Setting the density of SnO2 (rutile) by varying the biaxial strain in the (001) plane

At which biaxial strain in the (001) plane does the density of SnO2 (rutile) reach 7.06 g/cm³, within 0.01 g/cm³? Calculations with rigid-ion Morse in LAMMPS answer this. Runs can only be done at -1.5, -1, -0.5 and 0 %. Nothing in between is available.

A first run at 0 % gives a value of 6.97 g/cm³. The value so far is too low. Since stretching a crystal usually lowers its density, the next run moves to -1 %, which gives 7.07 g/cm³. This meets the tolerance, which ends the search after two runs.